We ask at which shear strain between [001] and [010] the mean nearest-neighbour distance of Ti2TaNbN4 (P2/m) reaches 2.131 Å within 0.001 Å, and answer this with PBE calculations in VASP 6.6.1. We compute this quantity only at 0, +1.2, +2.4 and +3.6 %.

Starting at 0 %, we obtain a value of 2.148 Å.
The search starts at one end of the range, where the value turns out too high. The remaining settings all lie on one side, and the run with +1.2 % returns 2.142 Å.
The straight line through the two most recent points crosses the target at roughly +3.4 %. Running at +3.6 %, as close as the settings allow, gives 2.130 Å.
This run satisfies the tolerance and completes the search.